## Which share of Si replaced by Sn yields the wanted lattice parameter c for Si3Ge3N8 (C2)

The lattice parameter c of Si3Ge3N8 (C2) should come to 6.6087 Å, within 0.0300 Å. The share of Si replaced by Sn that achieves this is sought with MACE-MPA-0 in MACE. At 0, 33.3, 66.7 and 100 % a run is possible, and at no other setting.

A first calculation at 66.7 % returns 7.1603 Å. Too high so far. With a single point the direction is unknown, so 33.3 % is tried next, giving 6.7930 Å.

The last step went the right way but not far enough. Next comes 0 %, further on. It gives 6.6258 Å. With 6.6258 Å, the run at 0 % meets the target. This took three runs in all.